# Dependence of the volume per atom of WMoTe2S2 (P3m1) on biaxial strain in the (0001) plane

For WMoTe2S2 (P3m1), the biaxial strain in the (0001) plane is sought that gives a volume per atom of 19.45 Å³, with a tolerance of 0.05 Å³. All runs use PBE+D3(BJ) in VASP 6.6.1. Calculations can be carried out at the following settings only: -3, -2, -1 and 0 %.

Run 1, at 0 %, gives 20.46 Å³. The current result is too high. It is known that stretching a crystal usually gives it more volume, so the search moves to -1 %, where the value is 20.13 Å³. Estimate (straight line through the last two runs): about -3.1 %. Next run at -3 %, nearest available. Result: 19.47 Å³. The value is within the tolerance, which ends the search after three runs.